Using PBE+D3(BJ) in GPAW, we searched for the pressure at which the density of B2PN (P-6m2) equalled 2.31 g/cm³ within 0.01 g/cm³. Calculations were limited to the settings 0, 1, 2 and 3 GPa.

At 1 GPa, the first calculation gave 2.19 g/cm³. The result so far was too low. Since pressure raises the density, the next run used 3 GPa, which gave 2.31 g/cm³. This was within the tolerance of the target, and the search ended after two runs.